At which biaxial strain in the (11-20) plane would the minimum direct gap of YScAl2O6 (P-3m1) come to 4.11 eV, within 0.01 eV? We answered this with PBEsol runs in VASP. Runs were possible only at -0.8, 0, +0.8 and +1.6 %.

At -0.8 %, the first result was 4.22 eV. With the first run at one end of the range and its value too high, the remaining settings all lay on one side. We ran +0.8 % next and obtained 4.11 eV. That result lay close enough to the target of 4.11 eV, so no further runs were made.